The band gap of films that contain scandium and selection of a candidate with the target value

A crystal with a band gap of 0.219 eV, within 0.040 eV, was searched for among 9 films that contain scandium. To this end, the band gap was computed with SIESTA 5.4.2, using LDA, for one candidate at a time.

For each candidate, the mean nearest-neighbour distance obtained in earlier calculations is summarized in the table below.

| candidate | crystal structure | film | mean nearest-neighbour distance (Å) |
|---|---|---|---|
| Sc2SeC(11-20) | R3m | 5.6 Å | 2.183 |
| YSc2(001) | – | 8 Å, Sc at the surface | 3.211 |
| ScN(11-20) | P6_3/mmc | 5.5 Å | 2.044 |
| ScSb(001) | rock salt | 11.5 Å | 2.845 |
| Sc5InN6(100) | C2/m | 6.8 Å | 2.192 |
| Sc2Ni2Sn(100) | P4/mbm | 7.0 Å | 2.507 |
| ScInN2(110) | P4/mmm | 9.2 Å | 2.201 |
| ScS(001) | rock salt | 10.3 Å | 2.500 |
| Sc2Ga3N5(110) | – | 8 Å, Sc at the surface | 2.060 |

For films that contain scandium, earlier results indicate that the band gap is mostly smaller when the mean nearest-neighbour distance is larger. This relation was applied in selecting the candidates. A value of 0.649 eV was obtained for the first candidate, Sc2Ga3N5(110). A crystal with a larger mean nearest-neighbour distance was required, since the result was too high. For ScS(001), with 2.500 Å, the calculation yielded 0.000 eV. The result lay below the target. Accordingly, a candidate with a smaller mean nearest-neighbour distance was selected, namely ScInN2(110) (2.201 Å), which gave 0.198 eV. This crystal matches the target of 0.219 eV within the tolerance and was accordingly taken as the result of the search.